**A target effective electron mass: choosing among crystals that contain molybdenum**

Suppose we need an effective electron mass of 1.2 mₑ, within 0.1 mₑ, and have 10 crystals that contain molybdenum to choose from. Using PBE in CP2K 2026.2, we calculate the effective electron mass of one candidate after another. The structures used here come from an earlier relaxation with PBEsol, a different method. Earlier calculations give the minimum direct gap of each candidate:

```
candidate         minimum direct gap (eV)
Na2MoSnO6 (R-3)                       2.5
HfFe2MoSb2 (R3m)                      0.4
BaSrWMoO8 (I-4)                       4.1
BaCdWMoO8 (I-4)                       2.7
In6MoO12 (R-3)                        2.2
W3MoO12 (P4)                          0.7
WMoTeO9 (P3m1)                        1.6
CaCdMo2O8 (I-4)                       2.7
Mg2CrMoO8 (Amm2)                      2.6
BaMgWMoO8 (I-4)                       3.3
```

Among crystals that contain molybdenum, a larger minimum direct gap mostly goes with a larger effective electron mass, according to earlier results. This helps us choose.

We start with WMoTeO9. Its effective electron mass comes out as 0.5 mₑ. Too low. We pick a crystal with a larger minimum direct gap, Na2MoSnO6 (2.5 eV), and get 0.7 mₑ. That is too low, so the next crystal should have a larger minimum direct gap: BaMgWMoO8, with 3.3 eV. It gives 1.6 mₑ. The result is above the target, so we move to a smaller minimum direct gap. The crystal CaCdMo2O8, at 2.7 eV, gives 1.1 mₑ. So this is the crystal we wanted, found after four runs.